At which share of S replaced by N does Sc2SnS4 (P4/mmm) reach a density of states near the Fermi level of 0.274 states/eV per atom, within 0.007 states/eV per atom? Runs with optB88-vdW in VASP answer this. Before this step, each structure was relaxed with r2SCAN. Runs are possible only at 0, 6.25, 12.5 and 25 %.

Run 1: 0 %, result 0.307 states/eV per atom. Too high on the first run, which already used an extreme setting. The search can only continue on the opposite side. 6.25 % gives 0.288 states/eV per atom.

The last two runs put the target at about 10.9 % on a straight line. The closest setting, 12.5 %, gives 0.271 states/eV per atom. This is within tolerance of the target, so the search ends.

All runs described above are listed below in the order they were made.

| share replaced (%) | DOS within 0.4 eV of the Fermi level (states/eV per atom) |
|---|---|
| 0 | 0.307 |
| 6.25 | 0.288 |
| 12.5 | 0.271 |